Among 14 crystals that contain copper, we search for one with a band gap of 2.91 eV, within 0.10 eV. Candidates are calculated one at a time with DD-RSH-CAM in VASP 6.6.1. The crystal structures were relaxed beforehand with r2SCAN.

The mean atomic mass of each candidate is already known:

```
candidate            mean atomic mass (u)
GaCuTe2 (I-42d)                     97.12
Al3CuAs2S2 (P-4m2)                  44.81
Al3CuAs2Te2 (P-4m2)                 68.69
MgZnAlCuTe4 (I-4)                   86.33
AlCuTe2 (I-42d)                     86.43
Cu2B2SeS3 (C2)                      40.48
Cu2ZnSnS4 (I-4)                     54.93
AlGaCu2Se2S2 (C2)                   55.73
Zn2AlCuTe4 (I-42m)                  91.46
AlGaCu2Te4 (I-4)                    91.77
Cu2ZnSnS4 (P-42c)                   54.93
YCuO2 (P6_3/mmc)                    46.11
Mg2AlCuTe4 (I-42m)                  81.19
Na2CuPS4 (I-4)                      33.59
```

Among crystals that contain copper, a higher mean atomic mass has mostly gone with a smaller band gap in earlier results. The search uses this as a guide.

1. We start with Al3CuAs2S2, which gives 2.57 eV.
2. Since the value falls short of the target, Cu2B2SeS3 follows, with a lower mean atomic mass (40.48 u) and a result of 2.93 eV.

This crystal satisfies the target within tolerance and is the one sought.